**Share of O replaced by N as a means to set the maximum gap near the Fermi level of HfSn3O8 (C2/m)**

The question is at which share of O replaced by N the maximum gap near the Fermi level of HfSn3O8 (C2/m) reaches 0.92 eV, within 0.02 eV. Calculations with PBE in the unnamed plane-wave code answer it. Values can be obtained at 0, 4.17, 6.25 and 12.5 %, but not in between.

The search starts at 12.5 %. This gives 0.89 eV. The opening run used the extreme setting at one end. Its result was too low. So the search moves inward to 4.17 %. This gives 1.05 eV.

Since the target lies between the values at 4.17 % and 12.5 %, the next run is at 6.25 %. This gives 0.98 eV. No setting meets the target of 0.92 eV. It lies between the results for 6.25 % and 12.5 %, which are neighbours. Both miss the tolerance. The nearest result is 0.89 eV, from 12.5 %. Linear interpolation puts the target at about 10.4 %.